## Which of the crystals of space group R-3 has the wanted density?

Exercise: which of 9 crystals of space group R-3 has a density of 6.736 g/cm³, within 0.060 g/cm³? The density is calculated with MACE-MPA-0 in MACE 0.3.16, one candidate at a time. We start from the mean atomic mass, which is known for all candidates:

```json
[
  {"candidate": "GaIn3O6", "mean atomic mass (u)": 51},
  {"candidate": "MgHgC2O6", "mean atomic mass (u)": 34},
  {"candidate": "NbBiH2O6", "mean atomic mass (u)": 40},
  {"candidate": "La2CdMoO6", "mean atomic mass (u)": 58},
  {"candidate": "LaYAl2O6", "mean atomic mass (u)": 38},
  {"candidate": "AlGaB2O6", "mean atomic mass (u)": 21},
  {"candidate": "Y6WO12", "mean atomic mass (u)": 48},
  {"candidate": "In2O3", "mean atomic mass (u)": 56},
  {"candidate": "La2ScGaO6", "mean atomic mass (u)": 49}
]
```

To choose, we look at earlier results for crystals of space group R-3. There, a higher density mostly goes with a higher mean atomic mass.

For AlGaB2O6, the first candidate, we get 4.138 g/cm³. The value is below the target. The next candidate should have a higher mean atomic mass. We take In2O3, whose mean atomic mass is 56 u. The result is 6.560 g/cm³. We are too low. A crystal with a higher mean atomic mass should help. La2CdMoO6 has 58 u and gives 6.743 g/cm³. This crystal is the one we were looking for.